For Sc3CoC4 (Immm), the work function is to reach 4.258 eV, within 0.020 eV. The thickness of a film with (010) faces needed for this is found with PBEsol calculations in GPAW 26.7.0. The available runs are limited to 4.3, 6.4, 8.6 and 10.7 Å.

The first setting is 6.4 Å. It gives 4.124 eV.

The result is too low, but one run cannot show which way to move. A second run at 4.3 Å gives 4.250 eV.

This is within the tolerance. The search ends here.